# SiGeSn2O8 (Immm): locating the biaxial strain in the (001) plane that yields a chosen minimum direct gap

Using PBE in GPAW, runs on SiGeSn2O8 (Immm) are made at several values of biaxial strain in the (001) plane until the minimum direct gap comes to 0.955 eV, within 0.040 eV. The accessible settings are limited to 0, +1, +2 and +3 %, and the answer is therefore confined to these values.

The series began at 0 %, with a result of 1.210 eV. Because the first run was made at the extreme setting and its result was too high, the search can proceed in one direction only. The run at +2 % followed and gave 0.704 eV. According to a linear estimate based on the last two runs, the target lies at about +1.0 %. The nearest possible setting is +1 %, and it gave 0.955 eV. The result agrees with the target of 0.955 eV within the tolerance, so no further runs are needed. The search took three runs.